# Determination of the biaxial strain in the (001) plane at which Ge (diamond) attains a prescribed phonon-limited hole mobility at 300 K

It is asked at which biaxial strain in the (001) plane the phonon-limited hole mobility at 300 K of Ge (diamond) reaches 21467.45 cm²/(V s), within 1000.00 cm²/(V s). The question is answered by calculations with PBEsol in Quantum ESPRESSO 7.5. The mobility also draws on other calculations: HSE06 bands from VASP, and GGA electron–phonon couplings from Quantum ESPRESSO. The settings open to calculation are restricted to -3.6, -2.4, -1.2 and 0 %.

The first run, at 0 %, gives 1820.22 cm²/(V s). The first run was made at the outermost setting available, and the value it gave lies below the target. Only settings on one side therefore remain, and the next run is made at -1.2 %, which gives 8222.72 cm²/(V s).

A straight line drawn through the last two points meets the target at about -3.7 %. The next run is carried out at the nearest available setting, -3.6 %, with the result 24587.47 cm²/(V s). The results at -3.6 % and -1.2 % bracket the target. A run is therefore made at -2.4 %, between them, and yields 18948.19 cm²/(V s). The search ends without a setting that satisfies the tolerance. The target of 21467.45 cm²/(V s) is enclosed by the results for -3.6 % and -2.4 %, two neighbouring settings, and the smaller deviation is found at -2.4 %, where the value is 18948.19 cm²/(V s). Linear interpolation places the target at about -2.9 %.